I look for the pressure at which the lattice parameter a of TaAsTe4 (Cmmm) comes to 9.6444 Å, within 0.0040 Å, using PBE in CP2K. Only the settings 0, 0.5, 1 and 2 GPa can be calculated here.

I start at 0 GPa, which gives 9.6672 Å. Because pressure usually shortens the lattice parameters and the current value is too high, the next setting to try is 1 GPa. It gives 9.6234 Å.

From a straight line through the last two points, the target should lie at about 0.52 GPa. The closest setting I can use is 0.5 GPa, and it gives 9.6444 Å. This is within the tolerance, so I stopped after three runs.